### Tuning the product of resistivity and mean free path of Nb (bcc) by pressure

This section locates, by PBE calculations in VASP 6.6.1, the pressure for which the product of resistivity and mean free path of Nb (bcc) equals 3.94 ×10⁻¹⁶ Ω m² within 0.01 ×10⁻¹⁶ Ω m². Calculations are available only at 0, 3, 6 and 12 GPa.

We begin at 0 GPa, which gives 4.00 ×10⁻¹⁶ Ω m². The first run sat at the edge of the available settings and exceeded the target. The search therefore moved inward to 3 GPa, where the result was 3.94 ×10⁻¹⁶ Ω m². The target of 3.94 ×10⁻¹⁶ Ω m² is thus met within the tolerance, and the search stops here.